# A target band gap among crystals of space group Imm2

Which of 11 crystals of space group Imm2 has a band gap of 2.00 eV, within 0.08 eV? We calculate the band gap for one candidate at a time with HSE06 in the unnamed plane-wave code. The crystal structures were relaxed with r2SCAN before these calculations. The following table gives the known mean atomic mass for each candidate.

| candidate | mean atomic mass (u) |
|---|---|
| Al3SbAsP | 51 |
| Hg5TeSe3S | 140 |
| YSc2In2N5 | 48 |
| GeSb2Te2Se2 | 104 |
| GaIn4Sb2P3 | 87 |
| GaIn4Bi2P3 | 104 |
| In3SbAsP | 95 |
| Al2Ga2InP5 | 46 |
| Pd3Rh5Mo | 103 |
| Ga3SbAsP | 73 |
| Al2GaAsP2 | 43 |

Earlier results for crystals of space group Imm2 show that those with a higher mean atomic mass mostly have a smaller band gap. This guides the choice of the next candidate. We start with In3SbAsP and obtain a band gap of 0.40 eV. We need a higher value and therefore a lower mean atomic mass. The next candidate, Al2GaAsP2 (43 u), yields 2.11 eV. The last two results, joined by a straight line, point to a mean atomic mass near 46 u. Running Al2Ga2InP5, whose mean atomic mass of 46 u is the nearest among those left, gives 2.14 eV. The rule of thumb fails for Al2Ga2InP5, whose result moved away from the target. Since the mean atomic mass is not the only factor, we keep searching. We need a lower value and therefore a higher mean atomic mass. The next candidate, YSc2In2N5 (48 u), yields 2.04 eV. This is the crystal the search was looking for.